### Which of the point defects in crystals that contain lanthanum has the wanted defect formation energy

Which of 10 point defects in crystals that contain lanthanum has a defect formation energy of 3.25 eV, within 0.20 eV? The defect formation energy is calculated for one candidate at a time, with r2SCAN+D3(BJ) in the unnamed plane-wave code. The table below shows the outward shift of the neighbours for each candidate. The values come from earlier calculations.

| candidate | crystal structure | defect | mean outward shift of neighbours (Å) |
|---|---|---|---|
| La4InTe3 | I4/mmm | Te vacancy (site 1 of 2), cell of 31 atoms | -0.026 |
| La5YO9 | Cm | O vacancy (site 4 of 9), cell of 44 atoms | 0.082 |
| LaCu7O12 | Im-3 | Cu vacancy (6-fold site), cell of 39 atoms | 0.112 |
| La2Al2I | P6_3/mmc | La vacancy, cell of 29 atoms | 0.005 |
| LaGaSe2O | Pca2_1 | O vacancy, cell of 39 atoms | 0.195 |
| Th3LaZn2 | Fmm2 | La vacancy, cell of 23 atoms | -0.039 |
| La2C3 | I-43d | C vacancy, cell of 39 atoms | -0.286 |
| Ba2LaTaO6 | R-3 | Ba vacancy, cell of 29 atoms | 0.167 |
| LaSb | rock salt | La vacancy, cell of 31 atoms | 0.034 |
| LaIrSi3 | I4mm | Ir vacancy, cell of 44 atoms | -0.031 |

For point defects in crystals that contain lanthanum, earlier results link the outward shift of the neighbours and the defect formation energy. A larger outward shift of the neighbours mostly means a higher defect formation energy. The choice of candidates follows this rule.

The first candidate is the Ba vacancy in Ba2LaTaO6. Its defect formation energy comes out at 9.55 eV.

The value exceeds the target. The C vacancy in La2C3, whose outward shift of the neighbours is smaller at -0.286 Å, is calculated next. It gives 0.40 eV.

The value falls short of the target. The La vacancy in Th3LaZn2, whose outward shift of the neighbours is larger at -0.039 Å, is calculated next. It gives 2.63 eV.

A straight line through the last two points suggests an outward shift of the neighbours of about 0.030 Å. The candidate left that comes nearest is the La vacancy in LaSb, with 0.034 Å. It gives 3.34 eV.

This is the crystal we were looking for. No more candidates are needed.